Using PET-OMAD-S in UPET, we determine the biaxial strain in the (0001) plane at which ScAlN2 (P-3m1) attains a volume per atom of 9.84 Å³, to within 0.02 Å³. We compute this quantity only at -0.75, 0, +0.75 and +1.5 %.

Starting at 0 %, we obtain a value of 9.71 Å³. So far the value is too low. The known trend that stretching a crystal usually gives it more volume points toward +1.5 %, and the run there produces 9.96 Å³. A straight line through the last two runs reaches the target at about +0.78 %. The nearest available setting, +0.75 %, gives 9.84 Å³. With this value inside the tolerance around the target of 9.84 Å³, the search concludes.

We summarize all of these runs below, in the order in which they were made.

| strain (%) | volume per atom (Å³) |
|---|---|
| 0 | 9.71 |
| 1.5 | 9.96 |
| 0.75 | 9.84 |